### Screening of films that contain silicon for a given maximum atomic spin moment

Calculations with PBE in CP2K are used to find which of 10 films that contain silicon has a maximum atomic spin moment of 2.3 μB to within 0.1 μB, treating one candidate at a time. The following table gives, for each candidate, the density of states near the Fermi level taken from earlier calculations.

```
candidate,crystal structure,film,DOS within 0.2 eV of the Fermi level (states/eV per atom)
Fe2SiGe(100),P2_1,4.6 Å,0.631
CoNiSi2(110),Pmm2,6.6 Å,0.605
FeSi2(111),fluorite,9.3 Å,0.716
CoRuSi2(100),P2_1,13.8 Å,0.461
Co3Ir2Si5(110),–,"10 Å, Ir at the surface",0.405
VNi2RuSi4(110),–,"8 Å, V at the surface",0.446
NbMnSi2Ge2(100),–,"8 Å, Si at the surface",0.583
MnSi(001),P2_13,4.5 Å,0.594
CoMoSi(110),half-Heusler,3.9 Å,1.100
Ti5Al3Si2(110),–,"10 Å, Si at the surface",0.824
```

Earlier results for films that contain silicon show that those with a higher density of states near the Fermi level mostly have a smaller maximum atomic spin moment. This guides the choice of candidates. The first candidate is MnSi(001), with a calculated maximum atomic spin moment of 3.3 μB. The result lies above the target. Moving to a higher density of states near the Fermi level, the next candidate is FeSi2(111) (0.716 states/eV per atom), which gives 0.0 μB. On a linear estimate from the last two results, the target corresponds to a density of states near the Fermi level of about 0.631 states/eV per atom. The nearest remaining candidate is Fe2SiGe(100), with 0.631 states/eV per atom. It gives 2.2 μB. With this result inside the tolerance, the search identifies this crystal as the one sought.